For ZnS (wurtzite), we seek the share of Zn replaced by Cd at which the mean nearest-neighbour distance comes to 2.460 Å within 0.009 Å, using Stillinger-Weber calculations in LAMMPS. Calculations are available only at 0, 33.3, 66.7, 83.3 and 100 %, so the answer must be chosen from these settings.

The first run, at 33.3 %, gives 2.376 Å. The value is too low so far, and the direction of change is not yet known, so 83.3 % is tried next. The result is 2.455 Å. The target of 2.460 Å is thereby reached within the tolerance, after two runs in total.